The search covers 16 crystals that contain bismuth. Target: a minimum direct gap of 0.37 eV, tolerance 0.09 eV. Each candidate is calculated separately with r2SCAN+rVV10 in VASP. Before these calculations, all structures had been relaxed with rev-vdW-DF2. The table below gives the mean atomic mass of every candidate, which is known beforehand.

| candidate | structure | mean atomic mass (u) |
|---|---|---|
| TaSn2BiO6 | Pmm2 | 72.3 |
| AgBiSCl2 | Cmcm | 84.0 |
| GeBi2Te2S2 | R3m | 115.7 |
| Bi2TeO2 | R3m | 115.5 |
| Ge2BiSbS5 | P3m1 | 70.7 |
| BiSb3Te4Se2 | R3m | 124.3 |
| Bi2SeO2 | R3m | 105.8 |
| GeBiSbTe4 | C2/m | 130.5 |
| GeSnBi4Te8 | C2/m | 146.3 |
| Ge2BiAsTe5 | P3m1 | 118.6 |
| PbBi2Te4 | R-3m | 162.2 |
| Sn2BiSb3Te8 | Pm | 130.9 |
| AlBiO3 | P4mm | 56.8 |
| Sr2TaBiO6 | Pmm2 | 66.1 |
| AgBiSeCl2 | Cmcm | 93.3 |
| GeBi2Sb2S7 | P-3m1 | 79.9 |

Guide for crystals that contain bismuth: a higher mean atomic mass mostly means a smaller minimum direct gap, according to earlier results.

Starting with GeBi2Sb2S7, the calculated minimum direct gap is 0.59 eV. The result is above the target, so the next candidate has a higher mean atomic mass: AgBiSeCl2, at 93.3 u. It gives 1.38 eV. Against the rule of thumb, AgBiSeCl2 moved the result away from the target. The mean atomic mass does not determine the outcome alone. The search goes on. Since the value exceeds the target, Sn2BiSb3Te8 is chosen next for its higher mean atomic mass of 130.9 u. Result: 0.30 eV. The target of 0.37 eV is met by this crystal, and the search stops here.